Tuning the lattice parameter a of Ni2SnBi (P-6m2) by pressure

This section describes a search for the pressure that brings the lattice parameter a of Ni2SnBi (P-6m2) to 4.049 Å, with a tolerance of 0.008 Å. All runs use SevenNet-l3i5 in SevenNet 0.13.0. Calculations can be performed only at 0, 4, 8 and 16 GPa.

The search is started at 0 GPa, where 4.065 Å is found. The next setting is 4 GPa, since the value so far is too high and pressure usually shortens the lattice parameters. The run with 4 GPa returns 4.024 Å. Neither 0 GPa nor 4 GPa gives a result within the tolerance, although the target of 4.049 Å lies between their results and no setting exists between them. The nearest result is 4.065 Å, obtained for 0 GPa. By straight-line interpolation, the target would be reached at about 1.6 GPa.